# Using the pressure to reach a given mean nearest-neighbour distance for LiAgO (half-Heusler)

At what pressure does the mean nearest-neighbour distance of LiAgO (half-Heusler) reach 2.1898 Å, to within 0.0060 Å? We answer this with calculations using SCAN in VASP 6.6.1. Calculations can only be run at the following settings: 0, 5, 10 and 20 GPa.

Starting at 0 GPa, we obtain 2.3093 Å. The value so far is too high. Since pressure usually brings the atoms closer together, the next setting should be 10 GPa, which gives 2.2364 Å.

From a straight line through the two most recent points, the target lies near 16.4 GPa. At 20 GPa, the nearest available setting, the result is 2.1892 Å. This is within the tolerance, so the search stops here.